Here is the search for an effective hole mass of 0.9 mₑ, within 0.1 mₑ, among 9 crystals that contain oxygen. The effective hole mass was calculated for one candidate at a time, with PBEsol+D3 in SIESTA. These calculations start from structures relaxed earlier with PBE.

For each candidate, the band gap is known from earlier work, and I've listed it below.

| candidate | structure | band gap (eV) |
|---|---|---|
| MgZn3Cd2O6 | C222 | 0.6 |
| Mg4Zn3O7 | R3m | 2.3 |
| AlGa3O6 | Cm | 2.3 |
| BaCO3 | Pnma | 4.3 |
| Si3Ge2O10 | C2 | 4.6 |
| Mg3CdO4 | P3m1 | 1.1 |
| Zn4SiGeO8 | I-4 | 2.2 |
| Mg2ZnCdO4 | P3m1 | 0.7 |
| SrCO3 | Pnma | 4.5 |

Past results for crystals that contain oxygen show the band gap and effective hole mass rising together for the most part, with a larger band gap generally meaning a larger effective hole mass. That shaped the order of the search.

The first candidate was Mg3CdO4, with an effective hole mass of 1.1 mₑ. That is too high, so the next candidate had a smaller band gap: Mg2ZnCdO4, at 0.7 eV. It gave 0.9 mₑ. This crystal fits the target, so no further candidates needed checking.